The target is a lattice parameter c of 9.600 Å for Al4AsP3 (Amm2), to within 0.080 Å. Runs with PBE in SIESTA 5.4.2 at different values of the share of P replaced by N are used to locate it. Only the settings 0, 33.3, 66.7 and 100 % were available for the runs.

We begin at 66.7 %, which yields 10.067 Å. The value is above the target. Since one run alone does not indicate the direction, we try 100 %, which gives 9.599 Å. This is within the tolerance, and the search ends with two runs in total. If the runs are interpolated, 9.600 Å itself corresponds to roughly 99.9 %.